Among 13 crystals that contain aluminium, I looked for one with an elastic constant C11 of 413.1 GPa (within 10.0 GPa), calculating the candidates one after another with PET-OMat-S+D3(BJ) in UPET. For each candidate, the formation energy is known from previous calculations and is shown below.

```
candidate   structure  formation energy (eV/atom)
AlGa4InN6          R3                     -0.6571
Al3As2P        P6_3mc                     -0.4550
Al2GaSbAs2       P3m1                     -0.2293
AlGa4InSb6         R3                     -0.0616
Al2TeSe         P-6m2                     -0.4361
AlBN2            P3m1                     -1.0888
AlGa2BN4        P-42m                     -0.8323
Al3CuP2Se2      P-4m2                     -0.5703
Sc4Al2GaN7        R3m                     -1.5938
Al2TeSe          P3m1                     -0.4348
Sc2AlInN4      P4/mmm                     -1.2640
AlInTe2         P-6m2                     -0.2737
AlInS3            R3c                     -0.8943
```

Earlier results for crystals that contain aluminium show that those with a higher formation energy mostly have a lower elastic constant C11, which helps guide the choice of the next candidate. For the first candidate, AlGa2BN4, the calculated elastic constant C11 is 358.2 GPa. The result is too low, so a crystal whose formation energy is lower comes next. That is AlBN2 (-1.0888 eV/atom), which gives 421.5 GPa. So AlBN2 is the answer, giving 421.5 GPa, and the search needed two runs.